## Search over strain along [001] under uniaxial stress for a target volume per atom in TiTaSi2 (P-6m2)

Our aim was to locate the strain along [001] under uniaxial stress at which TiTaSi2 (P-6m2) has a volume per atom of 15.198 Å³, allowing a deviation of 0.006 Å³, and we did this through a series of PBEsol calculations in GPAW. The calculations could only be carried out at -1.2, 0, +1.2 and +2.4 %, so the answer has to be read from these settings.

We began at 0 % and obtained 15.162 Å³. The value obtained so far was too low, and since stretching a crystal usually gives it more volume, the search moved to +1.2 %, which gave 15.199 Å³. That is close enough to the target of 15.198 Å³, and no further runs were needed. Interpolating between the runs, we estimate that exactly 15.198 Å³ would be reached at about +1.17 %.